The question for this part of the work was which of 11 crystals that contain manganese reaches a formation energy of -1.2194 eV/atom, within 0.0800 eV/atom. We answered it with PBE calculations in CP2K 2026.2, one candidate after another. Earlier calculations have already given the mean nearest-neighbour distance for every candidate, and these values are collected in the following table.

| candidate | mean nearest-neighbour distance (Å) |
|---|---|
| Ca2MnPbO6 (I4/m) | 2.057 |
| LuScMn2O6 (P-3m1) | 1.982 |
| BaSrMnSnO6 (P3m1) | 2.121 |
| MnSnO3 (R3c) | 2.095 |
| ZrVMn (Imma) | 2.649 |
| MnCdO2 (R-3m) | 2.274 |
| Mn2TeSe (P4/mmm) | 2.827 |
| MnCu2SnS4 (I-42m) | 2.358 |
| VMn (CsCl type) | 2.495 |
| MnAuSn (half-Heusler) | 2.775 |
| MnHg (CsCl type) | 2.883 |

Earlier results for crystals that contain manganese show that those with a larger mean nearest-neighbour distance mostly also have a higher formation energy, and this was used to guide the choice of candidates.

A first calculation, for VMn, yielded a formation energy of -0.2833 eV/atom. That was higher than wanted, so the search continued with MnSnO3, which has a smaller mean nearest-neighbour distance at 2.095 Å. Its result was -1.4446 eV/atom. The last two results, joined by a straight line, suggest a mean nearest-neighbour distance of about 2.173 Å. The nearest remaining candidate is BaSrMnSnO6 (2.121 Å), for which we found -2.0743 eV/atom. Contrary to the trend we had relied on, BaSrMnSnO6 moved the result away from the target, which tells us that more than the mean nearest-neighbour distance is at work. We went on with the search. As that fell short of the target, MnCu2SnS4 followed, a crystal with a larger mean nearest-neighbour distance (2.358 Å), and it gave -0.4644 eV/atom. A linear estimate from the latest two points places the target at a mean nearest-neighbour distance of about 2.247 Å, and MnCdO2, whose mean nearest-neighbour distance of 2.274 Å is closest among those left, gave -1.2164 eV/atom. The search therefore stopped with this crystal as the one being looked for.